**Finding the thickness of a film with (11-20) faces at which ScTlS2 (P6_3/mmc) reaches a chosen electron affinity**

In this exercise we ask at which thickness of a film with (11-20) faces the electron affinity of ScTlS2 (P6_3/mmc) reaches 3.29 eV, within 0.01 eV. We answer the question with LDA calculations in CP2K. The crystal structures used here had been relaxed beforehand with r2SCAN. The calculations in this exercise can only be run at the following settings: 3.7, 5.6, 7.5 and 9.3 Å.

The first calculation, at 5.6 Å, yields 3.47 eV. The value lies above the target. Since one run does not show the direction, we try 3.7 Å next, which gives 3.54 eV.

Since the last step made things worse, we turn around and go to 7.5 Å, obtaining 3.29 eV. That is close enough to the target of 3.29 eV, and the search stops after three runs.